Which of these 12 crystals of space group Amm2 reaches a mean nearest-neighbour distance of 1.821 Å, to within 0.030 Å? To find out, we run r2SCAN calculations in VASP 6.6.1, one crystal after another.

Each candidate's mean atomic mass is available from the outset and is listed below.

| candidate | mean atomic mass (u) |
|---|---|
| TaNb2V3N6 | 50.30 |
| NbSi | 60.50 |
| Ta2WMo3 | 138.93 |
| AlGa2InP4 | 50.64 |
| GaIn3Sb3N | 99.18 |
| MgZn3O4 | 35.56 |
| Al3BP4 | 26.96 |
| MgSiSb2O8 | 35.33 |
| Pd4Si3Ge2 | 72.80 |
| NbAlSn2O6 | 45.33 |
| Ti3CoPd2Ge3 | 70.36 |
| ZrHf3O8 | 62.89 |

Among crystals of space group Amm2, a higher mean atomic mass has mostly gone with a larger mean nearest-neighbour distance in earlier results, and the search uses this to choose candidates. For Ti3CoPd2Ge3, the first candidate, we get 2.476 Å. We need to come down, so we try MgSiSb2O8, whose mean atomic mass of 35.33 u is lower. The calculation gives 1.832 Å. That matches 1.821 Å within the tolerance, so this crystal is the one, found after two runs.